Target: a mean nearest-neighbour distance of 1.95 Å, within 0.05 Å, among 14 crystals of space group R-3m. Candidates are computed in turn with MS2 in VASP 6.6.1.

Known mean atomic mass of the candidates:

| candidate | mean atomic mass (u) |
|---|---|
| MnTe | 91.27 |
| B6As | 19.97 |
| Bi | 208.98 |
| CuBiBr4 | 98.69 |
| NaAlO2 | 20.49 |
| AgBiTe2 | 143.01 |
| Sb | 121.76 |
| CuBiF4 | 58.09 |
| MnS | 43.50 |
| Ti5C2N3 | 30.54 |
| CuBiCl4 | 69.05 |
| LiAlO2 | 16.48 |
| CuBiH4 | 46.09 |
| Hf2CN | 95.75 |

Earlier results for crystals of space group R-3m show that a higher mean atomic mass mostly goes with a larger mean nearest-neighbour distance, which guides the choice.

First up is Hf2CN, at 2.27 Å.

The result is too high. Next comes CuBiF4, whose mean atomic mass is lower (58.09 u). It gives 2.30 Å.

CuBiF4 breaks the rule of thumb and moves away from the target. Since mean atomic mass is not all that counts, the search goes on. To come down, the next choice is LiAlO2, whose mean atomic mass of 16.48 u is lower. It gives 1.95 Å.

With 1.95 Å, LiAlO2 meets the target of 1.95 Å after three runs.